Finding a crystal with a wanted surface energy among films that contain indium

We want to find, among 12 films that contain indium, one with a surface energy of 0.395 J/m² give or take 0.030 J/m². Each candidate is calculated in turn using Quantum ESPRESSO with PBE.

Here is the mean nearest-neighbour distance for each candidate, as found in earlier calculations.

| candidate | crystal structure | film | mean nearest-neighbour distance (Å) |
|---|---|---|---|
| In2O3(10-11) | R-3c | 6.9 Å | 2.1272 |
| ScInO3(11-20) | R3c | 5.5 Å | 2.0424 |
| Sc4AlInN6(010) | Cmmm | 6.7 Å | 2.1339 |
| Ga2InAsP2(100) | Imm2 | 6.1 Å | 2.4208 |
| InCuO2(10-10) | R-3m | 3.9 Å | 1.8764 |
| LaIn3(111) | Cu3Au type | 13.9 Å | 3.3129 |
| Ga2InBi3(100) | I-4m2 | 9.3 Å | 2.8140 |
| InNi2Sb(100) | Pmn2_1 | 3.8 Å | 2.4403 |
| In2Ni(101) | I4/mcm | 6.3 Å | 2.6229 |
| Sc4InN5(001) | I4/m | 9.1 Å | 2.2060 |
| YSc2In2N5(110) | I4mm | 7.0 Å | 2.2475 |
| In2SbP(11-20) | R3m | 8.9 Å | 2.6385 |

For films that contain indium, earlier calculations suggest that as mean nearest-neighbour distance rises, surface energy tends to fall. The choice of the next candidate follows this trend.

First up is InCuO2(10-10). The calculation gives a surface energy of 1.141 J/m². We need to come down, so we try Ga2InBi3(100), whose mean nearest-neighbour distance of 2.8140 Å is larger. The calculation gives 0.282 J/m². Going by a straight line through the last two points, the target should sit at a mean nearest-neighbour distance of about 2.6907 Å. The best match still available is In2SbP(11-20), with 2.6385 Å. Its result is 0.351 J/m². A linear estimate from the last two results points to a mean nearest-neighbour distance of roughly 2.5266 Å. We take InNi2Sb(100), at 2.4403 Å the nearest one left, and obtain 0.830 J/m². The last two results, joined by a straight line, point to a mean nearest-neighbour distance near 2.6203 Å. Running In2Ni(101), whose mean nearest-neighbour distance of 2.6229 Å is the nearest among those left, gives 0.688 J/m². The search ends here without a match. Based on the results so far and the rule that guided the search, the wanted crystal should have a mean nearest-neighbour distance between 2.6229 Å and 2.6385 Å, but none of the untried candidates falls in that range. The closest result came from In2SbP(11-20), at 0.351 J/m².